The task is to pick from 9 tellurium-doped crystals that contain sulfur the one whose maximum gap near the Fermi level comes within 0.1 eV of 0.5 eV. Calculations with PBE in GPAW 26.7.0 are run for one candidate at a time. We start from what earlier calculations have already established, namely the distance to the site's neighbours of each candidate, given in the table that follows.

| candidate | crystal structure | defect | mean distance to neighbours (Å) |
|---|---|---|---|
| NaLi2PS4 | I-4 | Te-doped, cell of 32 atoms | 2.456 |
| Sn2SeS3 | Ima2 | Te-doped, cell of 24 atoms | 2.898 |
| Pb2SeS | R-3m | Te-doped, cell of 28 atoms | 3.200 |
| In2SeS | – | Te-doped, sheet, cell of 36 atoms | 2.826 |
| GaS | – | Te-doped, sheet, cell of 36 atoms | 2.645 |
| Zn2Cd2HgS5 | R3m | Te-doped, cell of 30 atoms | 2.701 |
| GaInSeS | – | Te-doped, sheet, cell of 36 atoms | 2.800 |
| SiGeSe2S2 | C2 | Te-doped, cell of 36 atoms | 2.546 |
| Hf2SnSe3S3 | – | Te-doped, sheet, cell of 27 atoms | 2.919 |

For tellurium-doped crystals that contain sulfur, earlier results indicate that distance to the site's neighbours and maximum gap near the Fermi level mostly run against each other. A larger distance to the site's neighbours tends to mean a smaller value of maximum gap near the Fermi level, and we let this steer the search.

We start with Te-doped NaLi2PS4, for which the calculation gives 1.8 eV.

Since the result is too high, we choose Te-doped Sn2SeS3, whose distance to the site's neighbours of 2.898 Å is larger. The calculation gives 0.4 eV.

We have therefore found the crystal we were looking for, after two runs in total.